### Finding the thickness of a film with (11-20) faces that gives Zn2CdHgS4 (P3m1) a chosen electron affinity

The task here is to find the thickness of a film with (11-20) faces that brings the electron affinity of Zn2CdHgS4 (P3m1) to 4.373 eV, with a tolerance of 0.030 eV. The answer comes from calculations with PBE using GPAW. Calculations are available only at the following settings: 4, 6, 8 and 10 Å.

The first run, at 6 Å, gives 4.154 eV.

Too low, then. One result alone does not show the direction, so the next run is at 8 Å. The result is 4.309 eV.

Since the last step helped but did not go far enough, the next run is at 10 Å. It gives 4.382 eV.

This is within the tolerance of the target, so the search ends here.